Adjusting share of Ni replaced by Co to reach a target net spin moment per atom in NiH (rock salt)

At which share of Ni replaced by Co does NiH (rock salt) have a net spin moment per atom of 0.117 μB, to within 0.020 μB? Calculations with PBEsol in GPAW are used to answer this. Runs are possible only at the following settings: 25, 50, 75 and 100 %.

The first run, at 75 %, gives 0.435 μB. As the value is above the target and the direction is not yet known, a run at 100 % follows. The result is 0.574 μB. Following a linear estimate from the last two results, the target lies near 18 %, so the next run is at 25 %. It gives 0.120 μB. Being within the tolerance, this result concludes the search.